Among 16 crystals of three elements, one was sought whose maximum zone-centre phonon frequency without LO shift came to 391 cm⁻¹, to within 30 cm⁻¹. The candidates were calculated one by one with PET-OMat-S, using UPET 0.3.1. Values of the bulk modulus, known for each candidate from earlier work, are given in the table below.

| candidate | structure | bulk modulus (GPa) |
|---|---|---|
| ScIn5N6 | P31m | 121.31 |
| Ni3PtGe4 | Pm | 131.55 |
| MgCdTe2 | P3m1 | 34.77 |
| Ga5AsP4 | R3m | 72.08 |
| TaMnB2 | Amm2 | 247.74 |
| Ga3B2N5 | I-4m2 | 225.25 |
| CoNiPd2 | Pmmm | 157.72 |
| LaNiBi | half-Heusler | 66.43 |
| TiSiC2 | Cm | 175.60 |
| SiGe5N8 | F-43m | 220.62 |
| Ta3NbAl8 | P3m1 | 138.50 |
| TaNbGe | I4/mmm | 167.34 |
| Zn3TeS2 | I-4m2 | 56.79 |
| Ni3SiGe | Cmcm | 160.99 |
| In2Pd9Sn | P-3m1 | 140.94 |
| In6PN5 | P3m1 | 102.48 |

In choosing among the candidates, use was made of earlier results for crystals of three elements: those with a higher bulk modulus had mostly shown a higher maximum zone-centre phonon frequency without LO shift. The search began with SiGe5N8, which gave 814 cm⁻¹. The value lay above the target. The next candidate therefore had a lower bulk modulus: ScIn5N6, with 121.31 GPa, which gave 567 cm⁻¹. By a linear estimate through the last two results, the target lay at a bulk modulus of about 50.55 GPa. Of those not yet calculated, Zn3TeS2, at 56.79 GPa, came closest. It gave 290 cm⁻¹. A straight line through the last two results put the target at a bulk modulus of about 80.32 GPa. Of the candidates left, Ga5AsP4 came nearest, at 72.08 GPa, and it gave 369 cm⁻¹. This result met the target of 391 cm⁻¹ within the tolerance, so the crystal sought had been identified after four runs.